Locating a crystal with a given density of states near the Fermi level among crystals of space group Pmc2_1

Among 9 crystals of space group Pmc2_1, which one has a density of states near the Fermi level of 0.27 states/eV per atom, to within 0.02 states/eV per atom? Each candidate is calculated in turn with PBEsol, using FLEUR MaX-R8.1.

The mean atomic mass needs no calculation, as it is known for all candidates. It is shown in the table below.

```json
[
  {"candidate": "Al2CoPt", "mean atomic mass (u)": 76.99},
  {"candidate": "CoNiSiGe", "mean atomic mass (u)": 54.59},
  {"candidate": "NiPtSiGe", "mean atomic mass (u)": 88.62},
  {"candidate": "TiPtGe2", "mean atomic mass (u)": 97.05},
  {"candidate": "CoNiSi2", "mean atomic mass (u)": 43.45},
  {"candidate": "Al2CoNi", "mean atomic mass (u)": 42.90},
  {"candidate": "SrTiSi2", "mean atomic mass (u)": 47.91},
  {"candidate": "PdPtSiGe", "mean atomic mass (u)": 100.55},
  {"candidate": "CoCuSiGe", "mean atomic mass (u)": 55.80}
]
```

For crystals of space group Pmc2_1, previous calculations suggest that as the mean atomic mass rises, the density of states near the Fermi level tends to fall. We choose the next candidate on that basis.

1. We start with SrTiSi2. Its density of states near the Fermi level is calculated to be 0.85 states/eV per atom.
2. The result is above the target, so we move to a crystal with a higher mean atomic mass. We choose PdPtSiGe (100.55 u), which gives 0.26 states/eV per atom.

That matches the target of 0.27 states/eV per atom within the tolerance, and the search is complete after two runs.